Calculations with r2SCAN+rVV10 in VASP 6.6.1 are used to find, among 8 crystals of three elements, one whose band gap equals 0.370 eV within 0.050 eV. One candidate is calculated at a time. Each candidate's mean nearest-neighbour distance has already been calculated. The values are given in the table below.

```json
[
  {"candidate": "SiGe2Sn", "structure": "P-4m2", "mean nearest-neighbour distance (Å)": 2.48},
  {"candidate": "ZrZnAg2", "structure": "Heusler", "mean nearest-neighbour distance (Å)": 2.83},
  {"candidate": "TiSnO3", "structure": "cubic perovskite", "mean nearest-neighbour distance (Å)": 2.11},
  {"candidate": "TiBiO3", "structure": "R3m", "mean nearest-neighbour distance (Å)": 2.03},
  {"candidate": "GePbO2", "structure": "P4mm", "mean nearest-neighbour distance (Å)": 2.12},
  {"candidate": "GeBi2Se4", "structure": "R3m", "mean nearest-neighbour distance (Å)": 2.82},
  {"candidate": "AlCuO2", "structure": "R-3m", "mean nearest-neighbour distance (Å)": 1.87},
  {"candidate": "GaTlSe2", "structure": "I4/mcm", "mean nearest-neighbour distance (Å)": 2.63}
]
```

The search draws on a tendency seen in earlier results for crystals of three elements, where those with a larger mean nearest-neighbour distance mostly have a smaller band gap.

AlCuO2 is taken first. Its band gap comes out as 2.254 eV. As the result exceeds the target, the next candidate should have a larger mean nearest-neighbour distance. GeBi2Se4, with 2.82 Å, yields 0.341 eV. With this result the target of 0.370 eV is met within the tolerance, and this crystal is therefore the answer.